This search looks for the biaxial strain in the (001) plane that gives Hf2SiGeO8 (I-4) a band gap of 4.449 eV, within 0.010 eV. All runs use PBE in SIESTA. The input structures had been relaxed with PBEsol first. The available settings are -0.8, 0, +0.8 and +1.6 %. No others can be run.

The search starts at 0 %, which gives 4.530 eV.
This is too high. One run does not show which way to go, so a second run is made at +1.6 %. It gives 4.347 eV.
By a straight line through the last two results, the target lies near +0.71 %. +0.8 % is the closest setting available. It yields 4.443 eV.
The value is within the tolerance. The target was 4.449 eV. Runs made: three runs.